# Searching among crystals of space group Amm2 for a given shear modulus

One at a time, 10 crystals of space group Amm2 are calculated with MACE-MPA-0 in MACE until one has a shear modulus of 137.14 GPa, within 2.00 GPa. Earlier calculations supply the following values of volume per atom:

| candidate | volume per atom (Å³) |
|---|---|
| Hf3MoN2 | 14.7 |
| Pd3PtSi2Ge2 | 15.1 |
| MgSnSeC | 20.9 |
| PtIr3Si2Ge2 | 14.5 |
| TiAl4Mo | 15.4 |
| Ba3ZrHfSnO9 | 15.0 |
| TaCr2CN2 | 9.2 |
| HfTiFe2H2 | 10.2 |
| Ni3Ag3Sn2 | 16.2 |
| Zr2AlIn2CdNi4 | 16.9 |

For crystals of space group Amm2, earlier results link a larger volume per atom to lower values of shear modulus in most cases, which guides the choice of candidate. The first candidate is Ba3ZrHfSnO9, with a shear modulus of 87.48 GPa. That is too low, so a crystal with a smaller volume per atom comes next: HfTiFe2H2, with 10.2 Å³. It gives 58.04 GPa. HfTiFe2H2 does not follow the rule of thumb: its result is further from the target. Other factors besides the volume per atom play a part, and the search continues. Since the value is too low, the search moves to TaCr2CN2, whose volume per atom is smaller at 9.2 Å³. Its result is 137.21 GPa. Being close enough to 137.14 GPa, this crystal ends the search.